Looking through crystals that contain tin for the right density

The question was which of these 12 crystals that contain tin reaches a density of 5.899 g/cm³, give or take 0.300 g/cm³. I worked through them one by one with MACE-MPA-0 in MACE.

For guidance I used the known mean atomic mass of each candidate, given in this table.

| candidate | mean atomic mass (u) |
|---|---|
| Si7Ge2Sn (Cm) | 46.06 |
| SrCaSn (Pnma) | 82.14 |
| Ba2MnSnO6 (P-3m1) | 54.43 |
| MgZn9Sn2O12 (P31m) | 43.42 |
| LaGdGe2Sn2 (I-4m2) | 113.14 |
| HfSnS4 (Pc) | 70.91 |
| AgAuPd2Sn (P3m1) | 127.28 |
| Ni3Au2Sn2 (C2/m) | 115.35 |
| ZrHfSn2O8 (Pmmm) | 52.93 |
| Ge2Sn3C3 (R3m) | 67.18 |
| MgSnO3 (I4/mcm) | 38.20 |
| CoCu2Au3Sn6 (P-3m1) | 124.10 |

From what we already know about crystals that contain tin, a higher density usually comes with a higher mean atomic mass. That guided the next pick. The first crystal I calculated was Ni3Au2Sn2, which gave 10.981 g/cm³. Too high. Next I took Si7Ge2Sn, whose mean atomic mass is lower (46.06 u), and got 3.430 g/cm³. Following a straight line through the last two results, the target lies at a mean atomic mass of about 68.72 u. The nearest crystal left is Ge2Sn3C3 (67.18 u), and its result was 6.298 g/cm³. That was too high. I tried Ba2MnSnO6 next, with a mean atomic mass of 54.43 u, which is lower, and found 5.760 g/cm³. Ba2MnSnO6 comes out at 5.760 g/cm³, so the search ended there, after four runs in all.